### How I found the pressure for a chosen band gap in MgCdTe2 (P3m1)

I searched for the pressure at which the band gap of MgCdTe2 (P3m1) comes to 2.12 eV, with a tolerance of 0.03 eV, running HSE06@PBE in GPAW. The structures were relaxed beforehand with PBEsol, not with the method used for these values. For this I'm restricted to runs at 0, 2, 4 and 8 GPa.

I started at 4 GPa and got 2.42 eV. This is above the target, but one run isn't enough to know where to go, so the second run was at 8 GPa, giving 2.65 eV.

A straight line through the last two runs reaches the target at about −1.2 GPa. The nearest setting I can use is 0 GPa, which gives 2.11 eV. That meets the target within the tolerance, after three runs.